Calculations with LDA in CP2K were used to find the strain along [001] under uniaxial stress at which the uniaxial stress of ZrGeTe (P4/nmm) came to −4.0 GPa, to within 0.2 GPa. Runs were available for -2.4, -1.2, +1.2 and +2.4 %, and only for these.

At +1.2 %, the starting point, the result was 0.5 GPa. It is known that more stretching needs more tensile stress. With the value too high, −2.4 % was chosen next and gave −4.0 GPa. Since this met the target within the tolerance, the search was complete after two runs.